This search asks which pressure gives AlH3 (R-3c) a basal-plane phonon-limited hole mobility at 300 K of 245 cm²/(V s), within 9 cm²/(V s). The calculations are done with PBEsol in Quantum ESPRESSO. For the mobility, the bands were fitted to HSE06 in VASP, and the electron–phonon couplings come from a GGA in Quantum ESPRESSO. Runs can be done at 5, 10, 15 and 20 GPa, but not at any setting in between or beyond.

A first calculation at 15 GPa yields 197 cm²/(V s). That is too low, and one run does not show which way to go, so a second run is made at 10 GPa. It gives 135 cm²/(V s).

Drawing a straight line through the last two points puts the target near 18.9 GPa, so we run at 20 GPa, the closest setting available, and get 242 cm²/(V s). That is close enough to the target of 245 cm²/(V s), so the search ends after three runs.